### Locating the biaxial strain in the (0001) plane at which VSiC2 (P3m1) reaches the wanted density

At which biaxial strain in the (0001) plane does the density of VSiC2 (P3m1) come to 4.040 g/cm³, within 0.008 g/cm³? We answer this with PBEsol runs in VASP 6.6.1. The setup allows runs at -1.6, -0.8, 0, +0.8 and +1.6 % and at no other settings.

Starting point 0 %. Result: 3.959 g/cm³.
We know that stretching a crystal usually lowers its density. With the value too low, the next setting is −1.6 %, and it returns 4.042 g/cm³.
That lies close enough to 4.040 g/cm³, and the search ends after two runs.
We interpolate between runs and find that exactly 4.040 g/cm³ corresponds to about −1.561 %.